The aim was to find which of 9 point defects in crystals that contain phosphorus had a change in volume per atom of -0.91 %, within 0.09 %. The change in volume per atom was calculated with LDA in CP2K for one candidate at a time. Previously calculated values of the distance to the site's neighbours for the candidates were as follows.

| candidate | crystal structure | defect | mean distance to neighbours (Å) |
|---|---|---|---|
| Al3Ga2As3P2 | Cm | 12.5% S | 2.424 |
| AlGa3P4 | P3m1 | 16.7% Si | 2.270 |
| Cd2Sn2Sb3P | C2 | 8.33% Bi | 2.937 |
| Al8P3N5 | P3m1 | 4.17% Pb | 2.532 |
| Ga4As3P | R3m | 6.25% Zn | 2.389 |
| ZnGeP2 | I-42d | Cd-doped, cell of 40 atoms | 2.477 |
| Ga2InBP4 | Pmm2 | 12.5% Zn | 2.280 |
| CdSiP2 | I-42d | Ni-doped, cell of 32 atoms | 2.143 |
| Na4HgP2 | R-3m | As-doped, cell of 28 atoms | 2.464 |

Among point defects in crystals that contain phosphorus, a larger distance to the site's neighbours had been found mostly to go with a larger change in volume per atom in earlier results. The search made use of this trend. Starting with Cd2Sn2Sb3P with 8.33% Bi, the calculation gave 1.52 %. Being too high, the result led to the choice of Ga4As3P with 6.25% Zn, a crystal with a smaller distance to the site's neighbours of 2.389 Å, which yielded -0.33 %. A linear estimate based on the last two results gave a distance to the site's neighbours of about 2.217 Å. The candidate AlGa3P4 with 16.7% Si, with 2.270 Å, was closest and resulted in -0.84 %. The crystal was therefore the one sought, and the search concluded.